The task was to identify which of 11 crystals of three elements has a Young's modulus of 182.6 GPa within 6.0 GPa. The Young's modulus was computed successively for individual candidates with MACE-MPA-0 in MACE. The volume per atom of each candidate, known from earlier calculations, is listed in the following table.

\begin{tabular}{lrr}
\hline
candidate & structure & volume per atom (Å³) \\
\hline
TiTaSi2 & Cmmm & 15.144 \\
MnFePt & I4mm & 13.819 \\
Ba3CdO4 & Pm-3m & 20.060 \\
Al6SbN5 & Cm & 13.687 \\
HfS2O6 & Pa-3 & 16.609 \\
TiTaGe & I4/mmm & 17.310 \\
CoPdPt & P3m1 & 14.340 \\
Fe2Co2Pt & R3m & 12.733 \\
MgSnSe2 & P4/mmm & 24.696 \\
W2Si3Ge & Imma & 13.929 \\
V2Zn5Al & C222 & 14.501 \\
\hline
\end{tabular}

Earlier results establish a tendency within crystals of three elements: those with a larger volume per atom mostly have a lower Young's modulus. The candidates were chosen with this in mind. The first candidate, MgSnSe2, gives a Young's modulus of 57.4 GPa. As the result falls short of the target, we turned to a crystal with a smaller volume per atom, namely Ba3CdO4 (20.060 Å³), which yields 90.2 GPa. With the value below the target, the search moved to TiTaGe, a crystal with a smaller volume per atom (17.310 Å³), which gives 118.4 GPa. To raise the result, we selected a crystal with a smaller volume per atom: V2Zn5Al, at 14.501 Å³. Its calculation yields 95.3 GPa. The result for V2Zn5Al runs counter to the rule of thumb, and the volume per atom therefore cannot be the only consideration. Since the result is too low, Fe2Co2Pt, whose volume per atom is smaller at 12.733 Å³, was calculated next, giving 182.2 GPa. As this value matches the target within the tolerance, the search ends with this crystal, after five runs in total.